Among 15 crystals that contain magnesium, which one has a maximum zone-centre phonon frequency without LO shift of 500 cm⁻¹, within 30 cm⁻¹? We calculate the maximum zone-centre phonon frequency without LO shift one candidate at a time with PET-OMAD-S+D3(BJ) in UPET.

From earlier calculations we already know the volume per atom of each candidate, which is listed here:

\begin{tabular}{lrr}
\hline
candidate & structure & volume per atom (Å³) \\
\hline
MgZnSe2 & R3m & 23.426 \\
Mg2SiSe4 & spinel & 21.194 \\
RbMg2AsSe & I-4m2 & 30.655 \\
MgCd5Se6 & P3m1 & 26.934 \\
Mg2Cd3Hg3Se8 & P222 & 26.951 \\
MgSiN2 & R3m & 10.653 \\
MgF2 & rutile & 10.796 \\
MgZn2CdSe4 & Pm & 23.889 \\
MgZn5Te6 & Pmm2 & 27.768 \\
MgGeN2 & I-42d & 11.543 \\
Mg3Te2Se & P3m1 & 29.640 \\
MgZnSe2 & P3m1 & 23.437 \\
MgZn2CdTe4 & Pm & 29.648 \\
KMgScN2 & P-4m2 & 18.082 \\
MgC2 & C2/c & 11.581 \\
\hline
\end{tabular}

Among earlier results for crystals that contain magnesium, those with a larger volume per atom mostly have a lower maximum zone-centre phonon frequency without LO shift, so that is what guides the choice here.

Our first pick is MgZn2CdSe4. It comes out at 308 cm⁻¹. The value is too low. The next choice is therefore KMgScN2, which has a smaller volume per atom of 18.082 Å³, and its result is 528 cm⁻¹. So the search stops here, since this crystal is the one we were after, found after two runs.